Which biaxial strain in the (001) plane gives Fe2Co3Ni3 (P-4m2) a volume per atom of 10.997 Å³, within 0.010 Å³? To find out, we ran PET-OMat-S calculations in UPET at several settings. The available settings for this search are -3, -2, -1 and 0 %, so the answer has to be taken from these alone.

Starting at -3 %, we obtain 10.707 Å³.
Because stretching a crystal usually gives it more volume, a result that is too low tells us which side of the range to try next. We therefore choose -2 % and obtain 10.821 Å³.
From a straight line through the latest two values, the target falls at roughly -0.5 %. Running the nearest setting, 0 %, gives 10.995 Å³.
The result is close enough to the target of 10.997 Å³, and the search stops after three runs.